In this example, the question is at which biaxial strain in the (001) plane the strain normal to the plane of FeGe2 (I4/mcm) reaches 3.171 %, within 0.300 %. To answer it, we run calculations with CHGNet 0.3.0 in the chgnet package. Keep in mind that runs can only be done at the following settings: -2, -1, +1 and +2 %.

As a first run, we take +1 %. This gives -1.018 %. So far the value is too low. Since a crystal that is stretched in a plane usually gets thinner across it, the next setting should lie on the side this points to, so we try -1 %. It gives 1.389 %.

A straight line through the last two runs reaches the target at about -2.5 %. The nearest available setting is -2 %, which gives 3.080 %. Since this lies within the tolerance, no further runs are needed.